Adjusting biaxial strain in the (0001) plane to reach a set density for InAlN2 (P3m1)

Task: find the biaxial strain in the (0001) plane at which the density of InAlN2 (P3m1) reaches 5.28 g/cm³, within 0.01 g/cm³. Calculations use MACE-MPA-0 in MACE. Only 0, +0.5, +1 and +1.5 % are available as settings for the runs.

The initial calculation is made at 0 % and returns 5.36 g/cm³. Status: the value is too high. It is known that stretching a crystal usually lowers its density. Setting +1 % lies on the side this indicates, and its result is 5.28 g/cm³. This agrees with the target within tolerance, which ends the search.